Our task is to find the biaxial strain in the (0001) plane at which PtSe2 (CdI2 type) has a density of 9.930 g/cm³, within 0.009 g/cm³. We shall do this by running PBE+D3(BJ) calculations in VASP. Each calculation has to use one of the settings listed here: -1.5, -0.75, 0, +0.75 and +1.5 %.

The first run, at 0 %, gives 9.877 g/cm³. With the value currently too low, we can use the fact that stretching a crystal usually lowers its density. This points us to -0.75 %, which gives 9.924 g/cm³. That is close enough to the target of 9.930 g/cm³, and we can stop.